**The biaxial strain in the (010) plane at which NbRuO4 (Cmmm) reaches a given mean nearest-neighbour distance**

To find the biaxial strain in the (010) plane at which NbRuO4 (Cmmm) has a mean nearest-neighbour distance of 1.9932 Å (within 0.0010 Å), calculations were run with r2SCAN using VASP. Calculations exist at -1, -0.5, 0, +0.5 and +1 %. Settings in between were not run.

A first run is made at +1 %. It gives 2.0127 Å.

Because stretching a crystal usually moves its atoms apart, a value that is too high tells us which side to search next. The next setting is +0.5 %, with a result of 2.0068 Å.

Drawing a straight line through the last two results puts the target near -0.65 %. The closest setting that can be used is -0.5 %, and it gives 1.9927 Å.

This meets the target of 1.9932 Å within the tolerance. The search took three runs in total.